Which of 13 films with (11-20) faces has a surface energy of 0.778 J/m², within 0.100 J/m²? We calculate the surface energy for one candidate at a time, with PBEsol in the unnamed code. The table below shows the mean nearest-neighbour distance for each candidate, taken from earlier calculations.

```
candidate	crystal structure	film	mean nearest-neighbour distance (Å)
ZnSiSb2(11-20)	R3m	8.5 Å	2.5534
Sc2O3(11-20)	P-3m1	10.1 Å	2.0164
Sc3AlN4(11-20)	R-3m	6.2 Å	1.9995
Ti6NO2(11-20)	P-31m	10.2 Å	2.0273
Zr3NbC2N2(11-20)	R-3m	4.8 Å	2.1916
Ni2SbAs(11-20)	P-6m2	9.4 Å	2.3939
ZnCdO2(11-20)	P3m1	5.1 Å	1.9505
GeSnTe2(11-20)	R3m	6.4 Å	2.7606
Ti2CN(11-20)	R-3m	7.5 Å	2.0418
Ga2InSb2As(11-20)	P3m1	6.5 Å	2.5933
ZnTe(11-20)	P6_422	9.2 Å	2.5980
Li4MgHg2Ge(11-20)	R3m	6.8 Å	2.6920
ZrHf5(11-20)	P-6m2	9.5 Å	2.9957
```

Among films with (11-20) faces, a larger mean nearest-neighbour distance mostly goes with a lower surface energy, as earlier results show. This guides our next pick. The first candidate is GeSnTe2(11-20). Its surface energy comes out as 0.424 J/m². Below the target. Next comes Li4MgHg2Ge(11-20), with a smaller mean nearest-neighbour distance of 2.6920 Å. It gives 0.737 J/m². This is within the tolerance of the target, and the search stops after two runs.